Finding the right thickness of a film with (11-20) faces for the minimum direct gap of Hg2SeS (P3m1)

The minimum direct gap of Hg2SeS (P3m1) should come to 1.324 eV, within 0.040 eV. The question is which thickness of a film with (11-20) faces achieves this, and r2SCAN calculations in VASP 6.6.1 settle it. Runs were possible at a fixed set of values, namely 4.2, 6.4, 8.5 and 10.6 Å.

We start at 4.2 Å. The result is 1.595 eV.

The first result, from an end of the range, was too high. All remaining settings lie on one side of it. The next choice is 8.5 Å. That run returns 1.081 eV.

The runs at 4.2 Å and 8.5 Å bracket the target. A run at 6.4 Å, in between, gives 1.329 eV.

It lies within the tolerance of the target. No further run is needed.